The task was to identify which of 12 crystals of space group Fm-3m that contain oxygen has a volume per atom of 13.25 Å³ within 0.09 Å³. The volume per atom was computed successively for individual candidates with MACE-MPA-0 in MACE.

Below, each candidate is listed together with its known mean atomic mass.

```
candidate  mean atomic mass (u)
TaInGe2O6                    54
Ba2HfTiO6                    60
LaYAl2O6                     38
K2TaSbO6                     48
Sr2OsGeO6                    53
ZrTaPb2O6                    78
Sc2ZrCoO6                    34
Ba2SbPO6                     52
Sr2TiPbO6                    53
Ba2RuSnO6                    59
K2TaNbO6                     45
Mg2HfTiO6                    37
```

For crystals of space group Fm-3m that contain oxygen, earlier results indicate that the volume per atom is mostly larger where the mean atomic mass is higher. The search made use of this relation. For LaYAl2O6, the first candidate, the calculation yields 10.71 Å³. With the value below the target, the search moved to Ba2HfTiO6, a crystal with a higher mean atomic mass (60 u), which gives 13.96 Å³. A straight line through the two most recent results meets the target at a mean atomic mass near 55 u. The nearest remaining candidate, TaInGe2O6 with 54 u, gives 13.65 Å³. Fitting a straight line to the last two points, the target corresponds to a mean atomic mass near 46 u. K2TaNbO6, at 45 u, is the nearest candidate left and yields 13.22 Å³. As this value matches the target within the tolerance, the search ends with this crystal, after four runs in total.